At which biaxial strain in the (0001) plane does Hf6CoBi2 (P-62m) have a mean nearest-neighbour distance of 2.816 Å, within 0.004 Å? The calculations below, done with PBE in GPAW, answer this. Runs are possible only at -3, -1.5, 0, +1.5 and +3 %.

I started at 0 %, which gives 2.839 Å. The value so far is too high. Since stretching a crystal usually moves its atoms apart, the next run was -1.5 %, which gave 2.823 Å. The value moved toward the target but did not reach it. At -3 %, further along, it is 2.803 Å. No setting reaches the target of 2.816 Å within the tolerance. The target lies between the results for -3 % and -1.5 %, which are neighbouring settings, but neither result is close enough. The closest is -1.5 %, at 2.823 Å. A straight line between the two results reaches 2.816 Å at about -2.0 %.

Below is each run mentioned so far, in the sequence in which it was carried out.

```
strain (%),mean nearest-neighbour distance (Å)
0,2.839
-1.5,2.823
-3,2.803
```